To identify which of 10 crystals of three elements reaches a minimum direct gap of 0.50 eV within 0.10 eV, the minimum direct gap is calculated candidate by candidate with PBEsol as implemented in FLEUR. The following table gives the mean atomic mass of every candidate, which is known in advance.

\begin{tabular}{lrr}
\hline
candidate & structure & mean atomic mass (u) \\
\hline
Ca3WO6 & R-3 & 40.01 \\
HfSn3O8 & I-42m & 55.22 \\
Cd4HgS5 & Imm2 & 81.05 \\
CdHgS2 & P-4m2 & 94.28 \\
YAlN2 & I4\_1/amd & 35.98 \\
ScAlO3 & R-3 & 23.99 \\
Cd3Br4F2 & I4/mmm & 77.20 \\
ZrSn3C4 & P-43m & 61.92 \\
La2MoO6 & P-31m & 52.20 \\
NaLiS & P6\_3/mmc & 20.66 \\
\hline
\end{tabular}

Earlier results indicate that, within crystals of three elements, the minimum direct gap mostly falls as the mean atomic mass rises: those with a higher mean atomic mass have a smaller minimum direct gap. The search was directed on this basis.

1. The search is begun with Cd3Br4F2, giving 1.74 eV.
2. This result is too high, so a crystal with a higher mean atomic mass is taken next: CdHgS2, with a mean atomic mass of 94.28 u. It gives 0.18 eV.
3. This result is too low, so a crystal with a lower mean atomic mass is taken next: Cd4HgS5, with a mean atomic mass of 81.05 u. It gives 0.63 eV.

After three runs, the search was concluded without a match. A mean atomic mass between 81.05 u and 94.28 u is indicated for the sought crystal by the guiding rule and the data collected, but no untried candidate lies within that range. The nearest result was that of Cd4HgS5, 0.63 eV.